Using PBEsol in FLEUR, we vary the thickness of a film with (11-20) faces for Li2HCl (R-3m) until its band gap comes to 3.310 eV, within 0.020 eV. All calculations start from structures relaxed with r2SCAN. Keep in mind that runs can be done only at 5, 8.3, 11.6 and 15 Å.

The search begins with a run at 11.6 Å, which gives 3.583 eV. The result lies too high. A single run shows no direction, so we add one at 15 Å, giving 3.636 eV.

Wrong direction, so we switch to the other side and run at 8.3 Å, obtaining 3.436 eV. The last step went the right way but not far enough, so we go further, to 5 Å. It gives 3.304 eV. That is close enough to the target of 3.310 eV, and the search stops.